This section searches 12 crystals of three elements for a band gap of 2.24 eV, within 0.10 eV. Each candidate is calculated in turn with HSE06 in VASP. A prior relaxation with r2SCAN provided the structures for these calculations. For every candidate, the mean atomic mass is already known. It is given in the table below.

\begin{tabular}{lrr}
\hline
candidate & structure & mean atomic mass (u) \\
\hline
LiNbSe3 & R3c & 67.35 \\
SnSiO4 & P321 & 35.13 \\
NaIO3 & R3m & 39.58 \\
AlGa4P5 & I-4m2 & 46.07 \\
CuRh2Se4 & spinel & 83.61 \\
MgZn3O4 & Pmmm & 35.56 \\
MgWN2 & P6\_3/mmc & 59.04 \\
Cr2SbTe & P-6m2 & 88.34 \\
Al4Sb3As & R3m & 68.52 \\
Al5SbAs4 & Imm2 & 55.64 \\
TiTaO4 & Cmmm & 48.80 \\
SrMg2As2 & P-3m1 & 57.21 \\
\hline
\end{tabular}

The choice of candidates is guided by earlier results. For crystals of three elements, those with a higher mean atomic mass mostly have a smaller band gap. A first calculation for NaIO3 yields a band gap of 3.34 eV. The value is above the target. The next candidate should have a higher mean atomic mass. Al5SbAs4 has 55.64 u, and it gives 1.58 eV. The straight line through the last two results points to a mean atomic mass of about 49.62 u. The next candidate is TiTaO4, at 48.80 u. Its value is 0.00 eV. The result for TiTaO4 departs from the expected trend. The mean atomic mass does not account for everything. Further candidates follow. As the value falls short of the target, the next candidate should have a lower mean atomic mass. This is AlGa4P5, at 46.07 u, which gives 2.28 eV. The tolerance is met. The search ends after four runs.